Finding the biaxial strain in the (001) plane at which TiTaSiGe (Pmmm) reaches a set mean nearest-neighbour distance

Problem: at which biaxial strain in the (001) plane does the mean nearest-neighbour distance of TiTaSiGe (Pmmm) reach 2.5986 Å, within 0.0006 Å? Calculations with PET-OMat-S in UPET answer this. Results can be obtained for -4.5, -3, -1.5 and 0 %, and for no other settings.

The first run, at −1.5 %, gives 2.6027 Å.

Too high so far. A second run at 0 %, needed to see the direction, gives 2.5988 Å.

Since this lies within the tolerance of the target value, no further runs are needed.